Search among crystals that contain aluminium for a set formation energy

Task: find which of 9 crystals that contain aluminium has a formation energy of -0.646 eV/atom, within 0.030 eV/atom. The formation energy is calculated for one candidate at a time, with PBEsol in VASP 6.6.1.

Earlier calculations give the volume per atom of each candidate:

```
candidate           volume per atom (Å³)
AlCuRh (P3m1)                      13.26
TiNbAl2Ru4 (Pmm2)                  14.36
AlGaPN (Pmm2)                      15.07
Al5Ni2CuPtIr (Cm)                  13.93
Al7BSb4As4 (Pm)                    24.79
Li2AlAg (Heusler)                  14.73
AlGaS3 (Cm)                        18.75
Y2AlInN4 (P2/m)                    12.39
AlIn5Sb2As4 (Pmm2)                 29.33
```

Earlier results on crystals that contain aluminium are used here. In that group, the formation energy is mostly higher where the volume per atom is larger.

1. We start with TiNbAl2Ru4. Result: -0.391 eV/atom.
2. Too high, so we look for a smaller volume per atom. Y2AlInN4 has 12.39 Å³. It gives -1.106 eV/atom.
3. The last two results, on a straight line, point to a volume per atom of about 13.66 Å³. Al5Ni2CuPtIr (13.93 Å³) is nearest and gives -0.633 eV/atom.

That matches the target of -0.646 eV/atom. This is the crystal sought.